Progress on adjusting biaxial strain in the (0001) plane to bring the volume per atom of Hf2V3N5 (R-3m) to a target value

Using SevenNet-l3i5 in SevenNet, we search for the biaxial strain in the (0001) plane that brings the volume per atom of Hf2V3N5 (R-3m) to 9.950 Å³, accepting any result within 0.010 Å³. The setup allows runs at -0.8, 0, +0.8 and +1.6 % only, and nothing in between.

At 0 %, the starting point, the result is 9.859 Å³.
Our current value was too low. Physics helps here: stretching a crystal usually gives it more volume. That fixes the side of the next setting, +1.6 %, and the run there gave 9.973 Å³.
The target lies between the results at 0 % and +1.6 %, so the next run is at +0.8 %, between the two. It gives 9.915 Å³.
The search ends without a match. The target, 9.950 Å³, falls between the results for the neighbouring settings +0.8 % and +1.6 %, and both lie outside the tolerance. We report +1.6 %, with 9.973 Å³, as the closest. A linear interpolation suggests the target would be reached at about +1.28 %.

The following table gives every run from this report, listed in the order in which it was done.

| strain (%) | volume per atom (Å³) |
|---|---|
| 0 | 9.859 |
| 1.6 | 9.973 |
| 0.8 | 9.915 |